The aim is to identify, among 15 crystals that contain niobium, one with an elastic constant C11 of 323 GPa within 10 GPa. The candidates are calculated one after the other with r2SCAN in the unnamed plane-wave code. For each candidate, the volume per atom has already been calculated. The values are given below.

| candidate | volume per atom (Å³) |
|---|---|
| TaNb2W (Heusler) | 17.35 |
| HfNbGe2 (P4/mmm) | 18.89 |
| TiNbN2 (P-3m1) | 10.09 |
| Ti2TaNbC4 (P4/mmm) | 10.70 |
| TaNbRuW (F-43m) | 16.12 |
| NbC (NiAs type) | 11.22 |
| LaNbSi2O8 (I-4m2) | 11.87 |
| Li2NbSbO6 (R-3) | 10.48 |
| Nb2SnC (P6_3/mmc) | 15.91 |
| Nb2WCN2 (P-6m2) | 10.83 |
| Ti2NbCN2 (I4/mmm) | 10.14 |
| Nb2WCN2 (P3m1) | 10.75 |
| Ba2ZrNbO6 (P4/mmm) | 14.33 |
| HfTaNb2C4 (I-4m2) | 11.48 |
| Nb2Mo (P-3m1) | 17.09 |

The selection makes use of the observation, from earlier results for crystals that contain niobium, that a larger volume per atom is mostly accompanied by a lower elastic constant C11.

For the first candidate, LaNbSi2O8, the calculation gives 338 GPa. Since the value exceeds the target, a candidate with a larger volume per atom is chosen, namely Ba2ZrNbO6 (14.33 Å³). The calculation yields 333 GPa. The result lies within the tolerance of the target, so this is the crystal that was looked for, and the search is concluded after two runs.